Which of 9 films that contain magnesium has an ionisation energy of 7.95 eV, within 0.05 eV? We calculate the ionisation energy with LDA in SIESTA 5.4.2, one candidate at a time. Before these calculations, the crystal structures had been relaxed with a different method, PBE.

Before we start, it helps to look at the band gap of each candidate, which is known from earlier calculations.

<table>
<tr><th>candidate</th><th>crystal structure</th><th>film</th><th>band gap (eV)</th></tr>
<tr><td>BaMg2Sb2(10-11)</td><td>P-3m1</td><td>7.4 Å</td><td>1.0</td></tr>
<tr><td>MgGeN2(100)</td><td>Pna2_1</td><td>11.1 Å</td><td>1.2</td></tr>
<tr><td>Mg3ZnO4(100)</td><td>I4/mmm</td><td>10.7 Å</td><td>2.5</td></tr>
<tr><td>MgSnAs2(110)</td><td>I-42d</td><td>8.7 Å</td><td>0.8</td></tr>
<tr><td>MgZnO2(11-20)</td><td>R-3m</td><td>4.6 Å</td><td>0.2</td></tr>
<tr><td>MgSiN2(010)</td><td>Pna2_1</td><td>16.2 Å</td><td>3.1</td></tr>
<tr><td>Mg7Zn2O9(110)</td><td>–</td><td>14 Å, Zn at the surface</td><td>1.2</td></tr>
<tr><td>MgCd3HgTe5(100)</td><td>Imm2</td><td>4.7 Å</td><td>1.9</td></tr>
<tr><td>SrMgF4(010)</td><td>Cmc2_1</td><td>22.1 Å</td><td>6.1</td></tr>
</table>

For films that contain magnesium, earlier results suggest that a larger band gap usually goes with a higher ionisation energy. This helps us decide which candidate to try.

1. The first candidate is Mg7Zn2O9(110), and its ionisation energy comes out as 5.48 eV.
2. The result is below the target. Following the rule of thumb, we move to a larger band gap and choose SrMgF4(010) (6.1 eV), which gives 7.97 eV.

This lies within the tolerance, so the search ends with this crystal.